The goal is to find the biaxial strain in the (0001) plane at which the band gap of Al2In3As5 (R3m) comes to 0.690 eV, give or take 0.005 eV. The tool for this is r2SCAN, run in the unnamed code. The calculations could be run only at -1, 0, +1 and +2 %.

A first run at 0 % returns 0.721 eV.

The value is too high. One run cannot tell us the direction, so we try +2 % next. The result is 0.638 eV.

Drawing a straight line through the last two results points to about +0.7 %. The closest setting we can use is +1 %. It gives 0.687 eV.

This meets the target closely enough, and the search ends.